## Which of the crystals of space group Imm2 has the wanted formation energy

Among 9 crystals of space group Imm2, we look for a formation energy of −0.2122 eV/atom, within 0.0500 eV/atom. Calculations with revPBE in SIESTA 5.4.2 handle one candidate at a time. Previous work has computed the mean nearest-neighbour distance for each candidate. The table collects these values.

```
candidate  mean nearest-neighbour distance (Å)
Ga2SbAsP2                               2.5056
GaIn2As2N                               2.3260
TaNb3C4                                 2.2780
TaNb3P4                                 2.5526
SrCaRu2O6                               2.0927
SiGe                                    2.4333
SiSn                                    2.5808
TaNbN2                                  2.2326
TaNbSb2                                 2.8277
```

Earlier results for crystals of space group Imm2 show a pattern. Those with a larger mean nearest-neighbour distance mostly have a higher formation energy. That helps steer the search. We start with SiGe. The calculation gives 0.0348 eV/atom. The result is too high. The next pick is GaIn2As2N, with a smaller mean nearest-neighbour distance of 2.3260 Å. It returns −0.0522 eV/atom. A straight line through the last two results puts the target at a mean nearest-neighbour distance of about 2.1287 Å. Of the candidates left, SrCaRu2O6 comes nearest, at 2.0927 Å. It gives −1.7550 eV/atom. By a linear estimate, the target sits at a mean nearest-neighbour distance of about 2.3041 Å. The best match left is TaNb3C4, whose mean nearest-neighbour distance is 2.2780 Å. The calculation gives −0.2304 eV/atom. That result is close enough to the target of −0.2122 eV/atom. The search ends with this crystal.